## V2TeI2O (P4mm): finding the pressure that gives a chosen lattice parameter a

This section determines the pressure at which V2TeI2O (P4mm) attains a lattice parameter a of 3.82 Å, with a tolerance of 0.01 Å. All runs use rev-vdW-DF2 in CP2K. Runs are possible at 0, 2, 4 and 8 GPa and at no other setting.

We begin at 0 GPa. The result is 3.88 Å. At this stage the value is too high. Because pressure usually shortens the lattice parameters, the search moves to 2 GPa. The result is 3.87 Å. The target is still ahead. The next setting, 4 GPa, gives 3.85 Å. By a linear estimate, the target lies at about 7.0 GPa. The closest setting we can use is 8 GPa, which gives 3.82 Å. The tolerance is satisfied. The search therefore ends.

For reference, the next table records every run in this section. The rows follow the order in which the runs were made.

```
pressure (GPa),a (Å)
0,3.88
2,3.87
4,3.85
8,3.82
```